Ge (P6_3/mmc): adjusting share of Ge replaced by C to reach a set volume per atom

To find the share of Ge replaced by C at which the volume per atom of Ge (P6_3/mmc) comes to 17.53 Å³ within 0.90 Å³, we ran r2SCAN calculations in VASP. The possible settings were 0, 25, 62.5, 87.5 and 100 %, and runs were restricted to these.

A first run was made at 100 % and gave 5.67 Å³. After the first run at the end of the range gave too low a value, the only settings left were on one side of it. We ran 87.5 % next. The result was 7.19 Å³.

The last two runs, joined by a straight line, pointed to about 2 %. The next run was at 0 %, the nearest available setting, and gave 22.83 Å³. From a linear estimate through the last two runs, the target lay at about 30 %. We ran the nearest available setting, 25 %, and got 17.02 Å³. This was within the tolerance, so the search ended after four runs.

The following table lists the runs in the order in which they were done.

| share replaced (%) | volume per atom (Å³) |
|---|---|
| 100 | 5.67 |
| 87.5 | 7.19 |
| 0 | 22.83 |
| 25 | 17.02 |